## Finding the biaxial strain in the (001) plane that gives Ge (diamond) a chosen volume per atom

For Ge (diamond), a volume per atom of 23.4 Å³ is targeted, with a tolerance of 0.1 Å³. The biaxial strain in the (001) plane is varied, and each setting is calculated with PBEsol in Quantum ESPRESSO 7.5. Runs could be carried out at -2, -1, 0, +1 and +2 % and at no other setting.

A first calculation is made at -1 %. It yields 22.6 Å³.

It is known that stretching a crystal usually gives it more volume. With the current value too low, this fixes the side on which the next setting lies. The run at +1 % gave 23.1 Å³.

The last two runs suggest, by a linear estimate, a setting of about +2.2 %. The closest available one is +2 %. It gives 23.4 Å³.

This value is within the tolerance. The search ends after three runs.